## Finding the right pressure for a chosen minimum direct gap in NaN3 (R-3m)

Calculations with PBEsol, run in SIESTA 5.4.2, are used here to find the pressure that brings the minimum direct gap of NaN3 (R-3m) to 3.98 eV within 0.02 eV. Not every setting is open to calculation. Runs can be carried out at 0, 3, 6 and 9 GPa only.

The first run, at 0 GPa, gives 4.23 eV. With the first run at a limit of the range and its value too high, the remaining candidates all lie on one side. Trying 6 GPa next gives 3.97 eV. Close enough: the search is complete.